# Dependence of the band gap of BaTiO3 (Amm2) on strain along [001] under uniaxial stress

At which strain along [001] under uniaxial stress does the band gap of BaTiO3 (Amm2) come to 3.73 eV, within a tolerance of 0.01 eV? This is established through calculations with G0W0@PBEsol using VASP 6.6.1. Prior to these calculations, the structures were relaxed with PBEsol. Calculations can be performed only at the following settings: -1.5, -0.75, 0, +0.75 and +1.5 %.

The search begins at 0 %, where the result is 3.80 eV. The value exceeds the target, but one run gives no indication of the direction to take. A second run at −1.5 % gives 3.66 eV. A straight line fitted to the last two values meets the target at approximately −0.75 %. The run at −0.75 %, the setting closest to this estimate, returns 3.73 eV. The target of 3.73 eV is met at −0.75 %, where the result is 3.73 eV. In all, three runs were made.